### SrAgAs (P6_3/mmc): adjusting strain along [1-100] under uniaxial stress to reach a target volume per atom

The aim is to find the strain along [1-100] under uniaxial stress at which SrAgAs (P6_3/mmc) has a volume per atom of 23.398 Å³, to within 0.020 Å³. The runs use LDA in VASP. We can only run the calculations at -2.4, -1.2, 0, +1.2 and +2.4 %.

We start at 0 % and get 23.286 Å³. The value so far is too low. Since stretching a crystal usually gives it more volume, we move to +2.4 %, which gives 23.510 Å³. The linear estimate from the last two runs puts the target near +1.2 %. We run at +1.2 %, the closest setting available, and get 23.392 Å³. The value lies within the tolerance of the target, so no further runs are needed.